We look for the share of Au replaced by Ag that brings the lattice parameter a of Au (fcc) to 4.076 Å within 0.001 Å, using PET-OMAD-S in UPET 0.3.1. Runs are possible at 0, 25, 50, 75 and 100 %, and at no other setting.

At 50 %, the first calculation yields 4.062 Å.

This falls short of the target, and one point cannot tell the direction. A second run at 0 % gives 4.077 Å. We accept this result, since it falls within the tolerance around the target 4.076 Å. The search ends after two runs.